Selecting from crystals that contain phosphorus by mean nearest-neighbour distance

Which of 14 crystals that contain phosphorus has a mean nearest-neighbour distance of 2.29 Å, to within 0.02 Å? Each candidate is calculated in turn with PET-OMAD-S in UPET.

Known values of mean atomic mass for the candidates are as follows.

| candidate | structure | mean atomic mass (u) |
|---|---|---|
| Ag2BiPS4 | C2/m | 73 |
| Ga6As5P | P3m1 | 69 |
| K5AuAsP | P6_3mc | 62 |
| In4AsPN2 | I-42m | 74 |
| In8As4PN3 | R3m | 81 |
| Ga3InP4 | Pmm2 | 56 |
| In4SbAsP2 | Pmm2 | 90 |
| Ca2PN3 | Cmce | 26 |
| CsTi2PC | P4mm | 54 |
| AlGaIn2Sn8P4 | P-6m2 | 87 |
| AlGa3P4 | R3m | 45 |
| Ga3Sb2P | P3m1 | 81 |
| Be2Pb2As3P | R3m | 86 |
| Al3GaP2N2 | I4/mmm | 30 |

Candidates are picked using a trend seen in earlier results for crystals that contain phosphorus, where a higher mean atomic mass mostly goes with a larger mean nearest-neighbour distance.

Be2Pb2As3P is tried first and gives 2.38 Å. As the result is too high, the search moves to a lower mean atomic mass, choosing In8As4PN3 (81 u). This gives 2.34 Å. A straight line through the last two results puts the target at a mean atomic mass of about 75 u. Of the candidates left, In4AsPN2 comes nearest (74 u), and it gives 2.31 Å. This is the crystal that matches 2.29 Å, so the search finishes here.